### Adjustment of the volume per atom of HfNiSi2 (Pmm2) by variation of pressure

For HfNiSi2 (Pmm2), the pressure was sought at which the volume per atom equals 13.6 Å³ to within 0.1 Å³, using VASP with PBEsol. Calculations are available only at 0, 5, 10 and 20 GPa.

At 0 GPa, the first calculation yielded 14.5 Å³. As the result is too high and pressure lowers the volume per atom, the search was moved accordingly. With 5 GPa, 14.0 Å³ was obtained.

A linear estimate from the last two results places the target near 9.0 GPa. The closest available setting is 10 GPa, which gave 13.6 Å³. This is within the tolerance of the target, and the search was ended after three runs.